To find out at which pressure the density of AsCl3 (R-3) equals 3.20 g/cm³ within 0.05 g/cm³, a series of vdW-DF runs was made in SIESTA 5.4.2. Keep in mind that results exist only at 0, 1.5, 3 and 6 GPa.

A first calculation at 0 GPa comes out at 2.26 g/cm³. So far the result is too low. We know that pressure raises the density, so the search moves to 3 GPa. That run gives 2.87 g/cm³. A linear estimate from the last two runs points to about 4.6 GPa. We use 6 GPa, the closest setting available, and get 3.21 g/cm³. It is within the tolerance, so the search is done after three runs.